We determine the pressure at which the Fermi velocity of NbMoN2 (P-3m1) reaches 6.43 ×10⁵ m/s within 0.01 ×10⁵ m/s, using SCAN calculations in VASP. The accessible settings are limited to 0, 5, 10 and 15 GPa.

The first run, at 5 GPa, gives 6.26 ×10⁵ m/s. The value falls short of the target. Since a single run gives no direction, we try 0 GPa next, obtaining 6.16 ×10⁵ m/s. Following a straight line through the latest pair of runs points to roughly 13.5 GPa. The calculation at 15 GPa returns 6.43 ×10⁵ m/s. Agreement with the target of 6.43 ×10⁵ m/s is within the tolerance, which concludes the search after three runs.